Which of 10 crystals with the rock-salt structure has an elastic constant C44 of 30 GPa, within 2 GPa? We calculate elastic constant C44 for one candidate at a time, at the PBEsol level with Quantum ESPRESSO.

Previously calculated values of the mean nearest-neighbour distance for all candidates are collected in the table that follows.

```
candidate  mean nearest-neighbour distance (Å)
CsBr                                      3.59
BaS                                       3.17
KH                                        2.79
NaH                                       2.40
RbH                                       2.96
LiH                                       1.99
YP                                        2.80
RbBr                                      3.42
CsH                                       3.12
KBr                                       3.27
```

Guided by earlier results for crystals with the rock-salt structure, in which a larger mean nearest-neighbour distance mostly accompanies a lower elastic constant C44, the search picks candidates accordingly.

We begin with CsH, obtaining 5 GPa. Since the value is too low, KH is tried next, having a smaller mean nearest-neighbour distance of 2.79 Å. It yields 10 GPa. A smaller mean nearest-neighbour distance is needed, and NaH (2.40 Å) is calculated next, returning 22 GPa. Next comes LiH, whose mean nearest-neighbour distance of 1.99 Å is closest to the linear estimate of 2.14 Å. Its result is 48 GPa. The search concluded without a match. Based on the results obtained and the rule guiding the selection, the desired crystal should have a mean nearest-neighbour distance between 1.99 Å and 2.40 Å, yet none of the remaining untried candidates falls within this range. The closest computed value, 22 GPa, was found for NaH.